The aim was to find the share of Bi replaced by Y at which the density of Bi2SeO2 (I4/mmm) reached 5.35 g/cm³ within 0.20 g/cm³. This was determined from HSE03+SOC calculations in the unnamed code. The grid of settings comprised 0, 25, 50, 75 and 100 % only.

Starting at 75 %, we obtained 6.53 g/cm³. As the first result lay above the target and its dependence on the setting was not yet known, the next run was made at 50 %. This gave 7.59 g/cm³.

The change was in the wrong direction. Moving to the other side, to 100 %, gave 5.45 g/cm³. With 5.45 g/cm³ at 100 %, the target was reached after three runs.

The following table summarizes every run carried out for this section, in chronological order.

| share replaced (%) | density (g/cm³) |
|---|---|
| 75 | 6.53 |
| 50 | 7.59 |
| 100 | 5.45 |